At which biaxial strain in the (001) plane does ZnS (zinc blende) reach a density of 4.016 g/cm³, within 0.007 g/cm³? We answer that by running PBE calculations in GPAW. The runs are limited to -3.6, -2.4, -1.2 and 0 %, with nothing in between.

First try: −3.6 %, which gives 4.155 g/cm³. So far the result is too high. The physics helps here: stretching a crystal usually lowers its density. Following that, we pick −2.4 %, which comes out at 4.107 g/cm³.

From a straight line through the last two runs, the target should be around −0.1 %. We run at 0 %, the nearest available setting, and get 4.020 g/cm³. This is close enough to 4.016 g/cm³, within the tolerance, so the search is done after three runs.